# Finding the shear strain between [110] and [001] that gives BeAg2GeS4 (I-4) a chosen mean nearest-neighbour distance

Which shear strain between [110] and [001] gives BeAg2GeS4 (I-4) a mean nearest-neighbour distance of 2.236 Å? A deviation of up to 0.001 Å is accepted. The mean nearest-neighbour distance is calculated with mBEEF in VASP. The choice of setting is limited to 0, +1.12, +2.25 and +3.38 %.

The first run, at 0 %, gives 2.245 Å. The value from the first run is too high. That run used an extreme setting, so every remaining setting lies on one side. We try +1.12 % next and get 2.241 Å.

By a linear estimate, the target lies at about +2.5 %. The closest available setting is +2.25 %, and it gives 2.239 Å. A straight line through the last two runs reaches the target near +3.9 %. The nearest available setting is +3.38 %, which gives 2.236 Å. The target is 2.236 Å, and this result lies within the tolerance. We stop here.